Tuning the volume per atom of Hf2TiWO8 (Cmm2) through the strain along [001] under uniaxial stress

Which strain along [001] under uniaxial stress brings the volume per atom of Hf2TiWO8 (Cmm2) to 11.99 Å³, within 0.01 Å³? PET-OMat-S calculations in UPET give the answer. The only available settings are -3.6, -2.4, -1.2 and 0 %.

The search starts at 0 %, which gives 12.13 Å³. The value so far is too high. Since stretching a crystal usually gives it more volume, the next run uses -1.2 %, which gives 12.08 Å³. Drawing a straight line through the last two results puts the target near -3.4 %. The closest available setting is -3.6 %, which gives 11.98 Å³. The target, 11.99 Å³, is reached within tolerance, so the search ends here after three runs.